Which of 8 crystals of space group Imm2 has a density of 4.67 g/cm³, within 0.40 g/cm³? Candidates are calculated one at a time with PBEsol in VASP.

The mean atomic mass of each candidate is already known and is listed below.

\begin{tabular}{lr}
\hline
candidate & mean atomic mass (u) \\
\hline
Zr2SeS & 73.37 \\
Mg4Cr4P4BrCl3 & 38.46 \\
CoNiPt & 104.24 \\
TaNbP2 & 83.95 \\
NbW3Si7Ge & 76.14 \\
AlGa2P2N & 40.40 \\
AlGaSb3As & 89.48 \\
PdPtW & 161.78 \\
\hline
\end{tabular}

Previous data on crystals of space group Imm2 link a higher mean atomic mass to a higher density in most cases, and that steers which candidate comes next.

First candidate: PdPtW, with a density of 18.17 g/cm³.

With the value too high, Zr2SeS comes next for its lower mean atomic mass of 73.37 u, and it gives 6.62 g/cm³.

Above target, so the next pick is AlGa2P2N, whose mean atomic mass, 40.40 u, is lower. Result: 4.04 g/cm³.

All three runs are done, and the search stops without a crystal that meets the target of 4.67 g/cm³. By the rule we followed and the values in hand, the mean atomic mass should lie between 40.40 u and 73.37 u. Among the candidates not yet tried, none lies there. Best so far: AlGa2P2N, with 4.04 g/cm³.